Here we search for the shear strain between [100] and [001] that gives TiAl4Ni (Amm2) a mean nearest-neighbour distance of 2.5769 Å, to within 0.0010 Å. The calculations are done with PBE, using CP2K 2026.2. It helps to know from the start that runs are possible only at 0, +1.5, +3 and +4.5 % and at no setting in between.

The first run, at 0 %, gives 2.6015 Å. A value that is too high at an extreme setting narrows the search a good deal: only the settings on one side are left. Following this, we move on to +1.5 %. The calculation gives 2.5932 Å.

The last two runs define a straight line, and that line reaches the target near +4.4 %. The closest setting on offer is +4.5 %. It gives 2.5763 Å. This is close enough to the target of 2.5769 Å, so the search ends after three runs.